For SnSe2 (CdI2 type), the shear strain between [1-100] and [11-20] giving a mean nearest-neighbour distance of 2.727 Å, to within 0.001 Å, was sought through a series of calculations with PBE+D3 in CP2K. Only the settings 0, +1.5, +3 and +4.5 % were open to calculation.

A first calculation at 0 % yielded 2.758 Å. At the outermost setting, the first run had returned a value above the target. The search continued on the one remaining side with +1.5 %, which gave 2.748 Å. The straight line through the two most recent results crossed the target near +4.7 %. At +4.5 %, the nearest available setting, the result was 2.728 Å. The target of 2.727 Å was thereby met within the tolerance, and the search ended after three runs.